### Searching crystals that contain cadmium for one with a wanted density

The question was which of 14 crystals that contain cadmium comes to a density of 3.819 g/cm³, within 0.100 g/cm³. I calculated the density one candidate at a time with LDA in SIESTA. I started from the known mean atomic mass of each candidate, listed in the table below.

```
candidate            mean atomic mass (u)
Mg5CdO6 (P-6m2)                      27.5
Cd2Ge2TeS3 (Pmmm)                    74.2
Na5Cd2As3 (I4/mmm)                   56.5
Cd3Te2Se (P3m1)                     111.9
ZnCdHg2Te2S2 (P3m1)                 112.3
CdPbTeSe (R3m)                      131.5
ZnAl3GaCdO8 (R3m)                    32.6
Mg5CdSe4S2 (Cm)                      51.2
ZnCdO2 (P-4m2)                       52.4
MnZnCdS3 (Imm2)                      54.8
Cd3Te2Se (P-3m1)                    111.9
MgCd2SeS2 (P3m1)                     65.4
ZnCd2Hg2S5 (Imm2)                    85.2
CdSn2As2 (R-3m)                      99.9
```

For crystals that contain cadmium, earlier results show the mean atomic mass and density mostly rise together: where the mean atomic mass is higher, the density is mostly higher as well. That guided the choice.

My first choice was Na5Cd2As3, and its density turned out to be 4.213 g/cm³.

To bring the value down, the next candidate needed a lower mean atomic mass, so I took ZnCdO2 (52.4 u), which gave 6.506 g/cm³.

The rule of thumb failed for ZnCdO2, whose result lay further from the target, so the mean atomic mass alone does not settle it. The search continued from that point. Being too high, the result pointed to a crystal with a lower mean atomic mass. That was Mg5CdO6, at 27.5 u, with a result of 3.879 g/cm³.

That matches 3.819 g/cm³, so this crystal is the one the search was after.